# Screening crystals that contain oxygen by elastic constant C44

We search 11 crystals that contain oxygen for an elastic constant C44 of 31.41 GPa, with a tolerance of 4.00 GPa, calculating one candidate at a time with PBE+U in SIESTA 5.4.2.

For each candidate the volume per atom is known from earlier work, and the values are shown below.

| candidate | structure | volume per atom (Å³) |
|---|---|---|
| SrTiO3 | cubic perovskite | 12.5 |
| CdCO3 | R-3c | 11.9 |
| CuPb2BrO2 | R-3m | 23.2 |
| MgTiO3 | cubic perovskite | 11.5 |
| SnO2 | P3_221 | 17.8 |
| CdO | rock salt | 13.6 |
| TiSiO4 | F-43m | 21.4 |
| Cu2O | Pn-3m | 13.6 |
| NiO | R-3m | 9.5 |
| HfTiPb2O6 | Fm-3m | 13.6 |
| SrHfO3 | cubic perovskite | 14.2 |

Earlier results for crystals that contain oxygen show that those with a larger volume per atom mostly have a lower elastic constant C44, and we use this to guide the choice.

The search begins with CuPb2BrO2, for which the result is 6.64 GPa.

The value lies below the target, and the next choice is therefore TiSiO4, with a smaller volume per atom of 21.4 Å³. Its result is 32.53 GPa.

That is within the tolerance, so the search ends here after two runs.